This section searches for the pressure at which GaAs (zinc blende) has an isotopically pure lattice thermal conductivity at 300 K of 32.85 W/(m K), within 0.30 W/(m K). The runs use PET-OMAD-S in UPET. Results are available for 0, 1, 2 and 3 GPa, and nowhere in between.

At 0 GPa, the starting run gives 32.33 W/(m K).

A first run at the edge of the range gave a value that was too low. Because settings remain on one side only, 1 GPa is tried next. It gives 33.71 W/(m K). Neither 0 GPa nor 1 GPa gives a result within the tolerance, even though these neighbouring settings enclose the target of 32.85 W/(m K). The better of the two is 0 GPa, at 32.33 W/(m K). A linear estimate between them puts the target at about 0.4 GPa.